Finding the thickness of a film with (110) faces that gives GaSb (zinc blende) the right ionisation energy

Calculations with HSE06 in the unnamed code are used to track down the thickness of a film with (110) faces at which the ionisation energy of GaSb (zinc blende) comes to 4.907 eV, allowing a margin of 0.005 eV. These calculations started from structures already relaxed with PBE. Runs are available at 6.6, 8.8, 11 and 13.2 Å and at no other settings.

The first run, at 6.6 Å, gives 4.941 eV. The search began at the edge of the range, where the result turned out too high. That narrowed the options to settings on one side only, and the following run, with 8.8 Å, gives 4.906 eV. That is within the tolerance, so the search ends there, after two runs.